## Screening films with (001) faces by electron affinity

Which of 10 films with (001) faces has an electron affinity of 2.19 eV, within 0.20 eV? We calculate the electron affinity candidate by candidate with LDA in Quantum ESPRESSO 7.5. We first relax all structures with PBEsol and then run the calculations on them.

We take the band gap of each candidate from earlier calculations and collect it in the table below.

```
candidate       crystal structure                    film  band gap (eV)
PtI2(001)                  P2_1/c                  13.4 Å            0.6
ScAlSi2O7(001)                  –  9 Å, Sc at the surface            2.5
CsSbO2(001)                  C2/c                   4.7 Å            2.4
AlInSi2O7(001)                  –  9 Å, In at the surface            2.1
Ba2Cl3F(001)                    –   9 Å, F at the surface            4.8
Rb2CaH4(001)               I4/mmm                  21.9 Å            2.8
GaInO3(001)                  C2/m                  11.8 Å            0.6
BaCl2(001)                      –  9 Å, Cl at the surface            5.1
Cu2S(001)                       –  8 Å, Cu at the surface            0.9
RuSe2(001)                   Pa-3                  11.9 Å            0.4
```

Among films with (001) faces, a larger band gap has mostly gone together with a smaller electron affinity in earlier results, and the search makes use of this.

We start with RuSe2(001). The calculation gives 4.79 eV.

This is too high, so we take a crystal with a larger band gap next: Rb2CaH4(001), whose band gap is 2.8 eV. It gives 1.38 eV.

A linear estimate from the last two results places the target near a band gap of 2.2 eV. We take AlInSi2O7(001), the closest remaining candidate at 2.1 eV, and obtain 3.30 eV.

A straight line through the two latest results points to a band gap near 2.5 eV. Of the candidates left, ScAlSi2O7(001) (2.5 eV) fits best. It gives 1.21 eV.

From a linear estimate through the last two points, the target lies at a band gap of about 2.3 eV. CsSbO2(001), at 2.4 eV, comes closest and returns 2.23 eV.

The value meets the target of 2.19 eV within the tolerance, so this crystal is the one we want.